I wanted to find out which of 10 crystals of four elements had a formation energy of -1.3571 eV/atom, within 0.0700 eV/atom. The candidates were calculated one at a time with PBEsol in the unnamed plane-wave code.

Earlier calculations had given the volume per atom for each candidate, as shown in the following table.

\begin{tabular}{lrr}
\hline
candidate & structure & volume per atom (Å³) \\
\hline
Co3RuSi3Ge & R3 & 11.55 \\
Mg3Hg3Te4Se2 & P3m1 & 31.54 \\
ZrNb2Pb3O9 & P4mm & 13.64 \\
HfSiGe2O8 & Pm & 9.77 \\
LaIn2SbO6 & R32 & 13.73 \\
AlInCdO4 & R3m & 12.22 \\
MgCu2SnSe4 & I-42m & 23.60 \\
Ti4InGeC2 & P-6m2 & 13.84 \\
MgTi2Se2S2 & C2/m & 18.45 \\
ScZn2Te3Cl & P-6m2 & 23.25 \\
\hline
\end{tabular}

Earlier results showed a trend for crystals of four elements: those with a larger volume per atom mostly had a higher formation energy. This guided which candidate was tried.

The first candidate was HfSiGe2O8, with a calculated formation energy of -2.3611 eV/atom. The value was too low. The next candidate therefore had a larger volume per atom: MgTi2Se2S2, with 18.45 Å³, which gave -1.3409 eV/atom. The result for MgTi2Se2S2 was -1.3409 eV/atom, which met the target of -1.3571 eV/atom. The search took two runs.